Finding the biaxial strain in the (001) plane at which Ta3V (P2/m) has a given density

Exercise: at which biaxial strain in the (001) plane does the density of Ta3V (P2/m) reach 14.85 g/cm³, within 0.02 g/cm³? We answer this with calculations using PBEsol in the unnamed plane-wave code. The allowed settings are -1.6, -0.8, 0, +0.8 and +1.6 %. We cannot run a calculation at any other setting.

First, a run at +0.8 %. This gives 14.74 g/cm³. We have a value that is too low. It is known that stretching a crystal usually lowers its density. This points to -0.8 % as the next setting. That run gives 14.94 g/cm³. By a linear estimate, the target is reached at about -0.08 %. We take 0 %, the nearest setting. The run gives 14.84 g/cm³. The result lies within the tolerance. We are done after three runs.

The table below lists all runs described above, in the order in which they were made.

```
strain (%)  density (g/cm³)
0.8                   14.74
-0.8                  14.94
0                     14.84
```